Aim: find which of 10 crystals that contain aluminium reaches an estimated Vickers hardness of 5.0 GPa, give or take 0.1 GPa. Method PBEsol, program VASP, one crystal at a time. I collect the formation energy of each candidate from earlier calculations in the table below.

```
candidate,formation energy (eV/atom)
Al3InSb2As2 (Pmm2),-0.20
AlGaIn2P4 (P3m1),-0.31
Al6Sb3As2P (P3m1),-0.24
Al2In2Sb3As (Cmm2),-0.12
Al3BP4 (P-43m),-0.38
Al4Sb3P (Amm2),-0.17
AlIn2SbP2 (Imm2),-0.18
Al4SbAs2P (P-42m),-0.35
Al2GaSb2P (P3m1),-0.20
Al4SbAs2P (P3m1),-0.34
```

For crystals that contain aluminium, earlier results suggest that the estimated Vickers hardness is mostly lower where the formation energy is higher. I pick candidates on that basis.

1. I begin with AlIn2SbP2 and get 4.6 GPa.
2. Since the value is too low, I pick Al2GaSb2P, whose formation energy is lower at -0.20 eV/atom. Result: 5.0 GPa.

It matches 5.0 GPa within the tolerance, so this is the crystal I wanted.